For Zn2TeSe (P3m1), I searched for the strain along [0001] under uniaxial stress that gives a mean nearest-neighbour distance of 2.499 Å within 0.001 Å, using r2SCAN in GPAW. Only -3.6, -2.4, -1.2 and 0 % can be run, and nothing in between.

Starting at 0 % gives 2.507 Å. The value so far is too high. Since stretching a crystal usually moves its atoms apart, the next setting to try is -2.4 %, which gives 2.492 Å.

A straight line through the last two runs hits the target at about -1.3 %. The nearest available setting is -1.2 %, which gives 2.499 Å. This meets the target within the tolerance. Total: three runs.